Finding the biaxial strain in the (100) plane that gives MgZnCd2O4 (Pm) the wanted in-plane stress

For MgZnCd2O4 (Pm), the task is to tune the biaxial strain in the (100) plane until the in-plane stress is -2.241 GPa to within 0.200 GPa. The calculations were done with MACE-MPA-0 in MACE. The calculations can only be done at -1.6, -0.8, +0.8 and +1.6 %. Any answer has to come from that set.

I started at +1.6 % and got 1.803 GPa. The current value is too high, and more stretching needs more tensile stress. That makes +0.8 % the sensible next step. It gave 0.971 GPa.

A straight line through the last two runs hits the target at about -2.29 %. The nearest setting available is -1.6 %, which gives -2.266 GPa. Good enough, as it's inside the tolerance, and the search ends there.